Calculations with HSEsol in VASP are used to find the thickness of a film with (010) faces that gives InAlN2 (Pna2_1) a minimum direct gap of 2.403 eV, with a tolerance of 0.003 eV. Structural relaxation had been carried out beforehand with HSE06. Runs are available at 6.6, 10, 13.3 and 16.6 Å and at no intermediate or further settings.

The first calculation is done at 16.6 Å and gives 2.507 eV. With the first run at the edge of the range giving too high a value, the search could only move in one direction. 13.3 Å was therefore used next and gave 2.472 eV.

The direction was right, but a larger step is needed. At 6.6 Å, the result is 2.403 eV. This is sufficiently close to the target of 2.403 eV, so the search ends after three runs.